For Cd2SeS (R3m), the goal is a density of 5.253 g/cm³ within 0.006 g/cm³, and the biaxial strain in the (0001) plane that gives it is sought through PBEsol calculations in VASP. Runs are possible at 0, +0.5, +1 and +1.5 % only, so the answer has to be one of these settings.

With the setting at +1 %, the first result is 5.209 g/cm³. It is known that stretching a crystal usually lowers its density. With the current value too low, this points to +0.5 %, and the result there is 5.238 g/cm³. Moving in the right direction but falling short, the search continues at 0 %, which gives 5.266 g/cm³. No available setting reaches the target of 5.253 g/cm³ within the tolerance. It lies between the results for the neighbouring settings 0 % and +0.5 %, but neither comes close enough. The closest is 0 %, with 5.266 g/cm³, and a straight line between the two results reaches 5.253 g/cm³ at about +0.23 %.